**Which of the crystals of space group P4/mmm that contain nickel has the formation energy I want?**

I look for a formation energy of -0.31 eV/atom, within 0.02 eV/atom, among 12 crystals of space group P4/mmm that contain nickel. The calculations are done with PBE in GPAW, one crystal at a time.

The following table gives the mean atomic mass of the candidates, which is known beforehand.

| candidate | mean atomic mass (u) |
|---|---|
| AlFeNi2 | 50.05 |
| AlNi6Ru | 60.03 |
| HfNiGe5 | 85.76 |
| MnCoNi6 | 58.25 |
| AlTlNi2 | 87.19 |
| CoNiSn2 | 88.76 |
| Fe3Ni2Pt | 80.00 |
| Fe6NiPt | 73.61 |
| TaNi2Ru | 99.85 |
| Ba2FeNiO6 | 48.52 |
| MnNi5Ir6 | 125.14 |
| AlNi2Si | 43.11 |

Within crystals of space group P4/mmm that contain nickel, earlier results point to a trend: the mean atomic mass and the formation energy mostly increase together. I choose the next candidate with this in mind.

For AlTlNi2, the first candidate, I find -0.02 eV/atom. That is too high, so I turn to a crystal with a lower mean atomic mass: Fe6NiPt, at 73.61 u. It gives -0.02 eV/atom. Since the value lies above the target, I choose a crystal with a lower mean atomic mass. This is AlNi6Ru (60.03 u), which gives -0.15 eV/atom. Drawing a straight line through the two latest points, I expect the target at a mean atomic mass of about 43.32 u. I take AlNi2Si, at 43.11 u, the nearest one left, and obtain -0.52 eV/atom. A straight line through the last two results puts the target at a mean atomic mass of about 52.71 u. Of the crystals left, AlFeNi2 comes nearest, at 50.05 u, and it gives -0.31 eV/atom. The result lies within the tolerance of the target, which makes this the crystal I wanted.